Calculations with PBE in VASP 6.6.1, carried out for one candidate at a time, are used to find which of 11 films with (001) faces that contain tellurium has a density of states near the Fermi level of 2.929 states/eV per atom within 0.020 states/eV per atom.

Earlier calculations give the mean nearest-neighbour distance of each candidate, as listed in the following table.

| candidate | crystal structure | film | mean nearest-neighbour distance (Å) |
|---|---|---|---|
| MnTe2(001) | Pa-3 | 12.8 Å | 2.713 |
| IrTe2(001) | C2/m | 9.0 Å | 2.604 |
| Te(001) | Pm-3m | 16.0 Å | 3.133 |
| SnTeS(001) | F-43m | 5.6 Å | 2.684 |
| LaCe2Te3(001) | – | 10 Å, Ce at the surface | 3.144 |
| PdSbTe(001) | P2_13 | 10.0 Å | 2.685 |
| VCr2Te4(001) | C2/m | 12.3 Å | 2.672 |
| PtBiTe(001) | P2_13 | 10.2 Å | 2.734 |
| Ti3Te4(001) | C2/m | 6.2 Å | 2.643 |
| LaY2Te3(001) | – | 10 Å, Y at the surface | 3.076 |
| PdTeSe(001) | C2/m | 17.3 Å | 2.576 |

In earlier work on films with (001) faces that contain tellurium, crystals with a larger mean nearest-neighbour distance were mostly found to have a higher density of states near the Fermi level. The search uses this tendency to select candidates.

For the first candidate, VCr2Te4(001), the calculation gives 0.540 states/eV per atom. As the result falls short of the target, the next candidate has a larger mean nearest-neighbour distance. This is LaCe2Te3(001), at 3.144 Å, which gives 2.934 states/eV per atom. The result matches the target of 2.929 states/eV per atom within the tolerance, so this is the crystal that was looked for.